This search looks among 12 crystals of space group C2 for one whose volume per atom equals 16.206 Å³, within 0.600 Å³. Candidates are calculated one after the other with PBE in VASP.

The search is guided by the mean atomic mass, which is known for each candidate and listed here.

| candidate | mean atomic mass (u) |
|---|---|
| CaMgHN | 19.85 |
| Ge2TeS3 | 61.51 |
| In4Ag3AuI4N4 | 96.47 |
| HfTiSi2Ge2 | 71.30 |
| TiNbSi2Ge2 | 57.03 |
| AlGaIn2Te2S2 | 80.71 |
| ScInSi2O7 | 29.81 |
| ScTaGa2Si2 | 70.25 |
| Cu6TeSCl2 | 61.18 |
| Hf2Nb4B4C | 71.26 |
| Si2SnCO8 | 26.24 |
| TiNbSi3Ge | 49.61 |

In earlier results for crystals of space group C2, the volume per atom mostly rises with the mean atomic mass, so that a higher mean atomic mass goes with a larger volume per atom. The candidates are chosen accordingly.

The first calculation is for TiNbSi3Ge. Its volume per atom comes out as 14.903 Å³. The result is below the target. The search therefore moves to a crystal with a higher mean atomic mass, TiNbSi2Ge2 (57.03 u), which gives 15.358 Å³. The last two results, joined by a straight line, meet the target at a mean atomic mass of about 70.86 u. Of the remaining crystals, Hf2Nb4B4C (71.26 u) is closest. It gives 13.565 Å³. Contrary to the rule of thumb, Hf2Nb4B4C lies further from the target than the previous candidate. This shows that the mean atomic mass is not the only factor, and the search goes on. To bring the value up, the next candidate should have a higher mean atomic mass. The choice is HfTiSi2Ge2, at 71.30 u, which gives 16.162 Å³. This value matches 16.206 Å³ within the tolerance, so this crystal is the one that was looked for.